At which biaxial strain in the (11-20) plane does the density of TiVC2 (R-3m) reach 5.274 g/cm³, within 0.020 g/cm³? We answer this with PBE calculations in VASP 6.6.1. The available runs cover -2, -1, 0, +1 and +2 % and no other settings.

The search begins at -1 %, which gives 5.428 g/cm³. So far the result is too high. It is known that stretching a crystal usually lowers its density. This points to 0 % as the next setting, which yields 5.349 g/cm³. From the last two runs, a linear estimate gives +0.9 %. At +1 %, the closest available setting, the result is 5.270 g/cm³. That meets the target of 5.274 g/cm³ within the tolerance. The search ends after three runs.